# Finding a target effective electron mass among crystals that contain rubidium

Among 12 crystals that contain rubidium, one with an effective electron mass of 0.43 mₑ (tolerance 0.02 mₑ) is wanted. Candidates are calculated singly with SCAN in VASP.

The table lists the minimum direct gap of each candidate, taken from earlier calculations.

| candidate | structure | minimum direct gap (eV) |
|---|---|---|
| RbZn2BCl2O3 | R32 | 4.71 |
| RbBiSe2 | R-3m | 1.63 |
| RbBiO2 | R-3m | 1.80 |
| RbLuAsI | R3m | 2.48 |
| RbZn2BO3F2 | R32 | 4.40 |
| Rb2AgBiCl6 | Fm-3m | 3.01 |
| RbLi2Sb | Heusler | 1.93 |
| RbPbBr3 | Pnma | 3.22 |
| RbPbI2Br | P4/mmm | 1.55 |
| RbPbBr3 | cubic perovskite | 1.89 |
| RbMnSb | P4/nmm | 0.99 |
| RbZn2BH2O3 | R32 | 4.78 |

Among crystals that contain rubidium, a larger minimum direct gap has mostly gone with a larger effective electron mass in earlier results. The search uses this to pick candidates. The search begins with RbMnSb, whose effective electron mass is 0.21 mₑ. That is too low, so a crystal with a larger minimum direct gap comes next: RbLuAsI, with a minimum direct gap of 2.48 eV. It gives 0.78 mₑ. Joining the last two results by a straight line gives a minimum direct gap of about 1.57 eV. RbPbI2Br, with 1.55 eV, is nearest among those left and yields 0.17 mₑ. A straight line through the last two results puts the target at a minimum direct gap of about 1.95 eV. Of the remaining candidates, RbLi2Sb comes nearest (1.93 eV) and gives 0.42 mₑ. It is the crystal that was looked for, found after four runs.